For Zr4Se3S5 (single layer), the biaxial strain in its plane giving a band gap of 0.989 eV, within 0.020 eV, is located through PBEsol calculations in VASP. The answer must come from runs at 0, +0.8, +1.6 and +3.2 %, since these are the only settings that can be computed.

The search begins at 0 %, with a result of 0.614 eV.

The opening run at the end of the available range fell short of the target. With one side excluded, +0.8 % is tried next. It gives 0.714 eV.

The last two runs, joined by a straight line, meet the target at roughly +3.00 %. The next run is at +3.2 %: 0.985 eV.

This is close enough to 0.989 eV. The search is complete.